# A target effective electron mass among crystals of space group Pm-3m

Which of 11 crystals of space group Pm-3m has an effective electron mass of 0.444 mₑ, within 0.020 mₑ? I calculate the effective electron mass with LDA in Quantum ESPRESSO, one candidate at a time. The table shows the band gap of the candidates, taken from earlier calculations.

```
candidate  band gap (eV)
BaCd3F8             3.24
Ba3PbSe4            1.49
Ba3MgO4             0.47
Li4I3Br             3.96
BaPb3Se4            0.35
Sr4TeS3             1.85
Al3InN4             1.85
Ba3CdF8             4.48
Li4H3I              3.43
Sr3SnTe4            0.60
Ca4Se3O             1.78
```

Within crystals of space group Pm-3m, the earlier data show that a larger band gap usually means a larger effective electron mass. This guides which crystal I look at next.

First I calculate Li4H3I, which gives 0.618 mₑ. Since the value is too high, I choose a crystal with a smaller band gap, namely Sr4TeS3 at 1.85 eV. Its result is 0.356 mₑ. Too low, so the next candidate should have a larger band gap. I pick BaCd3F8, with 3.24 eV, which gives 0.414 mₑ. My three runs did not turn up the crystal I was after. Judging by the results and by the rule that steered the search, its band gap ought to lie between 3.24 eV and 3.43 eV. I have no untried candidate there, so I stop. The best I found was BaCd3F8, at 0.414 mₑ.